### Search over share of Ga replaced by In for a chosen lattice parameter a of Ga3AsP2 (Cmc2_1)

For Ga3AsP2 (Cmc2_1), the share of Ga replaced by In giving a lattice parameter a of 11.65 Å, to within 0.05 Å, was sought through a series of calculations with PET-OMAD-S in UPET 0.3.1. Only the settings 0, 16.7, 66.7, 83.3 and 100 % were open to calculation.

The first run, at 100 %, gave 12.59 Å. The value from the first run was too high, and that run had already used a setting at the limit of the range. This left settings on one side only. The run with 83.3 % gave 12.44 Å. The direction was right but the step too short, and a run further on, at 66.7 %, followed, giving 12.29 Å. The change was in the right direction but too small. A run further along, at 16.7 %, gave 11.80 Å. From the last two runs, a linear estimate placed the target at roughly 1 %. The nearest setting available was 0 %, which gave 11.64 Å. This was within the tolerance, and the search ended.